Finding the biaxial strain in the (001) plane for a set volume per atom in Hf2TiNbN4 (Cmmm)

Here, PBEsol calculations in VASP 6.6.1 locate the biaxial strain in the (001) plane that gives Hf2TiNbN4 (Cmmm) a volume per atom of 10.81 Å³ to within 0.01 Å³. Only the settings -0.5, 0, +0.5 and +1 % are available for this search.

The search begins at 0 %, which yields 10.66 Å³. So far the result is too low, and stretching a crystal usually gives it more volume. The next run therefore uses +0.5 % and yields 10.73 Å³.

A straight line through the last two runs reaches the target at about +1.07 %. The nearest available setting is +1 %, and it gives 10.80 Å³. With this result inside the tolerance, the search concludes after three runs.